## Looking through crystals that contain selenium for a set band gap

Which of 10 crystals that contain selenium has a band gap of 2.8 eV, within 0.1 eV? The band gap is calculated with PBE0 in VASP 6.6.1, one candidate at a time. These calculations start from structures relaxed with PBEsol.

For every candidate, the mean atomic mass is already known:

```
candidate       structure  mean atomic mass (u)
ZnCdSe2              P3m1                    84
Ba3GeSe4            Pm-3m                   100
BeCdSeS              P3m1                    58
Zn2Cd2Hg2Se3S3         Pm                    91
ScAl2InSe6             R3                    69
Li2AlGaTeSe3           P1                    59
Cd4TeSeS2            P3m1                    90
Pb2TeSe              R-3m                   155
ZnCdTeSe              R3m                    96
TiSnSe4               I-4                    80
```

In earlier results for crystals that contain selenium, those with a higher mean atomic mass mostly had a smaller band gap. This rule shapes which candidate comes next. We start with Li2AlGaTeSe3. The calculation gives 3.8 eV. This is above the target. A candidate with a higher mean atomic mass should help, and Ba3GeSe4 has one, at 100 u. Its result is 2.1 eV. A linear estimate from the last two results points to a mean atomic mass near 83 u. The closest remaining candidate is ZnCdSe2, with 84 u. Its result is 2.4 eV. This is below the target. A candidate with a lower mean atomic mass should help, and ScAl2InSe6 has one, at 69 u. Its result is 2.8 eV. That result is close enough to the target of 2.8 eV. The search ends with this crystal.